Calculations with r2SCAN (shifted to the B3LYP gap), run in VASP, are used to find the biaxial strain in the (001) plane that gives ZnSnP2 (I-42d) a refractive index at 193 nm of 2.035 within 0.001. Only the settings -2, -1, 0, +1 and +2 % are available for runs.

The first run, at 0 %, gives 2.004. As the value is below the target and one run cannot show the direction, the next run is at -2 %. The result is 2.035. This value meets the tolerance, and no further runs are needed.